## Choosing the strain along [001] under uniaxial stress that gives Mg6ZnCdO8 (P4/mmm) a wanted density

The question here is at which strain along [001] under uniaxial stress the density of Mg6ZnCdO8 (P4/mmm) reaches 4.63 g/cm³, within 0.01 g/cm³, and we answer it with PBEsol calculations in VASP. We're limited here, because the only settings available for a run are -2, -1, 0, +1 and +2 %.

Our opening run at -2 % yields 4.71 g/cm³. The value so far is too high, and since stretching a crystal usually lowers its density, the next setting to try is -1 %, which gives 4.69 g/cm³.

From the last two runs, a straight line suggests about +2.0 %. So +2 % is next, being the nearest we have, and it comes out at 4.63 g/cm³. That is close enough, and with three runs made the search is finished.